The question is which of 10 crystals of four elements has an effective electron mass of 0.750 mₑ, within 0.020 mₑ. I calculated the effective electron mass for one candidate at a time, with PBEsol+D3(BJ) in GPAW 26.7.0. I took structures that had already been relaxed with r2SCAN+D3(BJ). From earlier calculations we have the band gap for each candidate:

| candidate | structure | band gap (eV) |
|---|---|---|
| Ga4TeSeS2 | Cm | 0.929 |
| CuBiSCl2 | Cmcm | 0.423 |
| Al8Te2Se3S3 | Cm | 1.031 |
| Bi3SbTe4S2 | Cm | 0.346 |
| Mg3Bi2S2Cl8 | C2/m | 1.890 |
| Ga8Te2Se3S3 | Cm | 0.855 |
| Zn3Bi2S2Cl8 | C2/m | 2.524 |
| GeSn2Se5S | Cm | 0.337 |
| AgBiSCl2 | Cmcm | 0.875 |
| Cd3Bi2S2Cl8 | C2/m | 2.589 |

Earlier results tell us something about crystals of four elements. When the band gap is larger, the effective electron mass is mostly larger too. I relied on that. The first candidate is Ga4TeSeS2. Its effective electron mass comes out as 0.172 mₑ. This falls short. Cd3Bi2S2Cl8 has a larger band gap, 2.589 eV, so I tried it next. It gives 0.758 mₑ. That matches the target of 0.750 mₑ. The search ends with this crystal, after two runs.